## Finding the strain along [001] under uniaxial stress that gives ZnS (zinc blende) a chosen birefringence

We want the strain along [001] under uniaxial stress that brings the birefringence of ZnS (zinc blende) to -0.0109, to within 0.0020. Calculations with PBEsol+U+D3(BJ)-ATM in the unnamed plane-wave code are used to find it. The workflow can run calculations only at -2, -1, 0, +1 and +2 %.

The first run, at 0 %, gives 0.0000.

The result lies above the target. A second run at +1 % is needed to find the direction, and it gives 0.0108.

From a straight line through the last two points, the target should lie near -1.0 %. The nearest setting we can use is -1 %, and it gives -0.0106.

With that, the target is reached within the tolerance and the workflow stops.

The runs from this workflow are gathered in the table below, in the order of execution.

| strain (%) | birefringence, extraordinary less ordinary index |
|---|---|
| 0 | 0.0000 |
| 1 | 0.0108 |
| -1 | -0.0106 |